Among 9 crystals of four elements, the search looks for a minimum direct gap of 1.457 eV, within 0.100 eV. Each candidate is calculated in turn with WC in GPAW 26.7.0. The structures used here were relaxed with PBEsol in advance.

Known mean atomic masses of the candidates:

```
candidate   structure  mean atomic mass (u)
AlGaCu2O4       P-3m1                 35.97
YAgSO            Pmm2                 61.21
GaB3SbN3          R3m                 33.24
MgCd2HgSe4         Cm                 95.70
ZrTiSi2O8          Pm                 26.94
Al2Ga2PN3          Pm                 33.30
Sr2ZrSnO6      P4/mmm                 48.12
MgZnSn2O4          Pm                 48.89
NaLiTa2O6          R3                 48.78
```

Guide for crystals of four elements, from earlier results: a higher mean atomic mass mostly comes with a smaller minimum direct gap.

GaB3SbN3 is run first and yields 2.943 eV.

Too high. Next comes MgZnSn2O4, with a higher mean atomic mass of 48.89 u, giving 1.619 eV.

Above the target. A higher mean atomic mass is tried with YAgSO (61.21 u), which gives 0.998 eV.

Outcome: no match. The results and the search rule set a window for mean atomic mass from 48.89 u to 61.21 u. No untried candidate lies in the window. The closest result was 1.619 eV, for MgZnSn2O4.